**Dependence of the density of CoCu (WC type) on the biaxial strain in the (11-20) plane**

Calculations with SevenNet-l3i5, performed in SevenNet 0.13.0, are used to find the biaxial strain in the (11-20) plane at which CoCu (WC type) has a density of 9.024 g/cm³, allowing a deviation of 0.008 g/cm³. Calculations are available only at the settings -2.4, -1.6, -0.8 and 0 %.

Starting at 0 %, the calculation produces 8.899 g/cm³. The value so far is too low. Since stretching a crystal usually lowers its density, the next run used −1.6 %, which gave 9.024 g/cm³. The result falls within the tolerance, which ends the search after two runs.